**Biaxial strain in the (001) plane as a means to set the strain normal to the plane of MnFe3Ni12 (P4/mmm)**

The aim here is to find the biaxial strain in the (001) plane that gives MnFe3Ni12 (P4/mmm) a strain normal to the plane of −0.7 %, within 0.2 %. All runs use MEAM, in LAMMPS. Values can be obtained at -1.6, -0.8, +0.8 and +1.6 %, but not in between.

A first run is made at +1.6 %. The result is −1.6 %. So far the value is too low. It is known that a crystal that is stretched in a plane usually gets thinner across it. The search therefore moves to −0.8 %, which gives 0.8 %. A straight line through the last two points crosses the target at about +0.70 %. The run at +0.8 %, the nearest setting, gives −0.8 %. This is within the tolerance. The search ends here.